### Finding the biaxial strain in the (001) plane that gives Si5GeN8 (Pm) a chosen minimum direct gap

At which biaxial strain in the (001) plane does the minimum direct gap of Si5GeN8 (Pm) come to 4.62 eV, within 0.02 eV? This is answered with SCAN in VASP. The geometry of each crystal was relaxed beforehand, using PBEsol. The calculations cover only the settings -1.5, 0, +1.5 and +3 %.

The search starts at -1.5 %. This gives 4.83 eV. Too high a result at the end of the range leaves only one direction open. The first run gave such a result. The next run therefore uses +1.5 %. It yields 4.63 eV. This meets the target of 4.62 eV within the tolerance. The search is complete.